## Screening crystals that contain tin for a target band gap

This search goes through 9 crystals that contain tin to find one with a band gap of 3.99 eV within 0.10 eV. The calculations use r2SCAN in GPAW, one crystal at a time. The geometries were taken from an earlier relaxation with PBEsol. For all candidates, the mean atomic mass is known in advance. The values are as follows.

| candidate | structure | mean atomic mass (u) |
|---|---|---|
| Ge7Sn | P3m1 | 78 |
| SiSn | wurtzite | 73 |
| HfZn2SnO6 | P2_1/c | 52 |
| CsRbSnI6 | F-43m | 122 |
| Mg2SiSnO6 | R3 | 29 |
| Sn2IF3 | Cmcm | 70 |
| MgZnSn2O6 | R3 | 42 |
| SnO2 | P6_222 | 50 |
| Si2Sn | I4_1/amd | 58 |

Among crystals that contain tin, a higher mean atomic mass has mostly gone together with a smaller band gap in earlier results. The search uses this as a guide. A first calculation, for HfZn2SnO6, yields 3.19 eV. To bring the value up, we go to a lower mean atomic mass. The candidate MgZnSn2O6, at 42 u, gives 2.67 eV. Against expectation, the result for MgZnSn2O6 is further off. The mean atomic mass is only a rough guide, and the search proceeds. Since the value is too low, the next candidate is Mg2SiSnO6, with a lower mean atomic mass of 29 u. Its result is 3.99 eV. This crystal is the one sought, and the search ends with three runs in total.